**Dependence of the transverse speed of sound of TaC (rock salt) on share of Ta replaced by Zr**

Calculations with PBEsol in VASP serve to find the share of Ta replaced by Zr that brings the transverse speed of sound of TaC (rock salt) to 5.0 km/s, to within 0.1 km/s. Calculations are available only at 25, 50, 75 and 100 %, so the answer must be chosen from these settings.

In the first run, at 25 %, the value obtained is 4.2 km/s.

The value from the first run, made at a limiting setting, falls below the target. The search therefore continues on the only side left, where 50 % gives 4.5 km/s.

A straight line through the two latest results gives about 92 % for the target. The nearest available setting, 100 %, yields 5.0 km/s.

With this result inside the tolerance, the search stops.